Which of the crystals that contain nickel has the transverse speed of sound we need

My goal was to find, among 11 crystals that contain nickel, one whose transverse speed of sound comes to 3.248 km/s within 0.040 km/s. I ran MACE-MPA-0 calculations in MACE 0.3.16 for one candidate at a time.

Earlier calculations give the volume per atom for each candidate, as follows:

```
candidate              volume per atom (Å³)
In2Ni3Au (P6/mmm)                    17.217
Fe3Ni2Pt (Cmmm)                      12.343
HfTi2NiSi4 (Pm)                      14.621
Ni3Cu2Ag3Sn4 (P2/m)                  17.827
NiAg2PtSi4 (Pm)                      17.130
CaNi3C (Pm-3m)                       12.365
NiMoSi (half-Heusler)                14.579
Co2NiCu (I4/mmm)                     11.181
Fe2Ni5Pd4Pt (Pm)                     13.189
Ni2AgAu (Pmm2)                       14.663
FeCoNi4Pt6 (I4/mmm)                  13.565
```

From what we already know about crystals that contain nickel, a lower transverse speed of sound usually comes with a larger volume per atom. That guided the next pick.

I began with FeCoNi4Pt6 and found a transverse speed of sound of 2.350 km/s. Too low. Next I took Co2NiCu, whose volume per atom is smaller (11.181 Å³), and got 3.240 km/s. So this one fits, and I did not need to look further.